At which biaxial strain in the (001) plane does the minimum direct gap of HfSn3O8 (C2/m) reach 1.747 eV, within 0.010 eV? We answer this with PBE calculations in CP2K. Before these calculations, all structures had been relaxed with PBEsol. The available settings are 0, +0.8, +1.6 and +2.4 %. Runs at any other setting are not possible.

We start at 0 %. The result is 1.952 eV. The first run already sat at an end of the range and came out too high. So the search can only move in one direction. We try +0.8 % next. It gives 1.886 eV.

Fit a straight line to the last two points. It predicts the target at about +2.48 %. So we try +2.4 %, which gives 1.750 eV. The result lies within the tolerance of the target value. We stop.